# Finding the shear strain between [001] and [110] that gives AlNi (CsCl type) the wanted Fermi velocity

This entry searches for the shear strain between [001] and [110] at which the Fermi velocity of AlNi (CsCl type) is 7.242 ×10⁵ m/s, allowing 0.007 ×10⁵ m/s. r2SCAN calculations in VASP supply the values. The setup allows runs at 0, +2.25, +4.5 and +6.75 %, with no settings in between or beyond these.

Starting at 0 %, the calculation gives 7.181 ×10⁵ m/s.

Only one direction is open now. The first run used the setting at the edge of the range and fell short, so the next run uses +2.25 %. Its result is 7.200 ×10⁵ m/s.

From the last two runs, a linear estimate gives +7.2 %. The closest setting available is +6.75 %, and it gives 7.317 ×10⁵ m/s.

The straight line through the two latest points crosses the target at roughly +3.9 %. At +4.5 %, the nearest setting, the value is 7.245 ×10⁵ m/s.

The result is within the tolerance, so no further runs are needed. The search took four runs in total.